**Screening point defects in crystals that contain tin to match a target change in volume per atom**

In this example we had 12 point defects in crystals that contain tin and wanted to find one with a change in volume per atom of -0.62 %, within 0.08 %. We calculated the change in volume per atom with CHGNet 0.3.0+D3(BJ) in the chgnet package, one candidate at a time. Earlier calculations had given us the distance to the site's neighbours for each candidate. The table below lists them.

```json
[
  {"candidate": "SiSn", "crystal structure": "P3m1", "defect": "16.7% Al", "mean distance to neighbours (Å)": 2.659},
  {"candidate": "ZrSnS4", "crystal structure": "P-3m1", "defect": "16.7% Nb", "mean distance to neighbours (Å)": 2.501},
  {"candidate": "ZnSnN2", "crystal structure": "R3m", "defect": "Cu-doped, cell of 28 atoms", "mean distance to neighbours (Å)": 2.041},
  {"candidate": "HfSnSe4", "crystal structure": "P-3m1", "defect": "Br-doped, cell of 24 atoms", "mean distance to neighbours (Å)": 2.919},
  {"candidate": "TiSnS4", "crystal structure": "P-3m1", "defect": "Cl-doped, cell of 24 atoms", "mean distance to neighbours (Å)": 2.524},
  {"candidate": "SnSeS", "crystal structure": "Cm", "defect": "12.5% Bi", "mean distance to neighbours (Å)": 2.816},
  {"candidate": "SrSnS3", "crystal structure": "Pnma", "defect": "25% In", "mean distance to neighbours (Å)": 2.634},
  {"candidate": "Cu2ZnSnS4", "crystal structure": "I-4", "defect": "Bi-doped, cell of 40 atoms", "mean distance to neighbours (Å)": 2.641},
  {"candidate": "SiSnC2", "crystal structure": "P-4m2", "defect": "B-doped, cell of 32 atoms", "mean distance to neighbours (Å)": 2.087},
  {"candidate": "Cd2SnO4", "crystal structure": "Pbam", "defect": "Ga-doped, cell of 28 atoms", "mean distance to neighbours (Å)": 2.176},
  {"candidate": "ZrSnSe2S2", "crystal structure": "P3m1", "defect": "In-doped, cell of 24 atoms", "mean distance to neighbours (Å)": 2.684},
  {"candidate": "Sn3Se4S2", "crystal structure": "P-3m1", "defect": "P-doped, cell of 36 atoms", "mean distance to neighbours (Å)": 2.593}
]
```

Our choice was guided by earlier results for point defects in crystals that contain tin. In those, a larger distance to the site's neighbours had mostly come with a larger change in volume per atom.

We began with Cl-doped TiSnS4 and obtained a change in volume per atom of 0.67 %.

We were above the target. Following the rule of thumb, we tried B-doped SiSnC2, whose distance to the site's neighbours of 2.087 Å is smaller. The result was 0.86 %.

Against the rule of thumb, B-doped SiSnC2 took us further from the target. This showed that the distance to the site's neighbours alone did not decide the result, and the search went on. We were above the target. Following the rule of thumb, we tried Cu-doped ZnSnN2, whose distance to the site's neighbours of 2.041 Å is smaller. The result was -0.63 %.

That was close enough: Cu-doped ZnSnN2 gave -0.63 %. We needed three runs to find it.